The task is to find the biaxial strain in the (010) plane that brings the strain normal to the plane of TaNbP2 (Imm2) to -2.25 %. A deviation of up to 0.20 % is accepted. We use SevenNet-0 in SevenNet. Only the settings -2.4, -1.2, +1.2 and +2.4 % are available for runs.

First, a run at +1.2 %. It gives -1.22 %.
A value that is too high calls for a change of setting. Since a crystal that is stretched in a plane usually gets thinner across it, the change went toward +2.4 %. This gave -2.39 %.
The result lies within the tolerance. No further runs are needed.